Which of 10 films that contain oxygen has an electron affinity within 0.10 eV of 3.61 eV? Candidates are calculated one by one with AM05 in SIESTA. The calculations use geometries relaxed earlier with PBEsol.

The table lists the band gap of each candidate, taken from earlier calculations.

```
candidate          crystal structure                    film  band gap (eV)
Ba2TaBiO6(010)                  C2/m                   6.0 Å          3.161
VTlO3(010)                      Pbcm                  11.0 Å          2.723
CdSnO3(11-20)                    R-3                  11.0 Å          1.106
Al2O3(11-20)                     R3m                   9.0 Å          3.343
Zr2N2O(001)                        –   8 Å, O at the surface          1.663
ZrGeSO3(001)                       –  10 Å, S at the surface          1.065
HfO2(100)                   P4_2/nmc                   8.9 Å          3.376
TaAlO4(010)                     Pbcn                  16.9 Å          3.141
CaSnO3(0001)                     R-3                  20.3 Å          3.122
Ba2Mn2Se2OF2(100)             I4/mmm                   4.2 Å          0.482
```

The candidates are films that contain oxygen. For such films that contain oxygen, earlier results link a larger band gap with a smaller electron affinity in most cases. The choice relies on this link.

The first calculation, for HfO2(100), yields an electron affinity of 1.56 eV.

Below target. Next is Zr2N2O(001), chosen for its smaller band gap (1.663 eV), with the result 3.55 eV.

This crystal meets the target, which ends the search.